## Which biaxial strain in the (010) plane gives Bi2SeO5 (Aem2) the wanted volume per atom

The target is a volume per atom of 16.866 Å³ for Bi2SeO5 (Aem2), with a tolerance of 0.070 Å³. The setting varied is biaxial strain in the (010) plane. Each run is an rVV10 calculation in the unnamed code. Only 0, +1.5, +3 and +4.5 % can be used as settings.

The first calculation is done at 0 %. It gives 16.426 Å³. The value so far is too low. It is known that stretching a crystal usually gives it more volume. The next setting is therefore +3 %. It gives 17.069 Å³. The last two points, joined by a straight line, meet the target at about +2.1 %. The closest setting on offer is +1.5 %. There the value is 16.740 Å³. +1.5 % and +3 % are neighbouring settings. The target of 16.866 Å³ lies between their results. Neither result is within the tolerance. The closer one is +1.5 %, with 16.740 Å³. A straight line between the two results reaches 16.866 Å³ at about +2.1 %.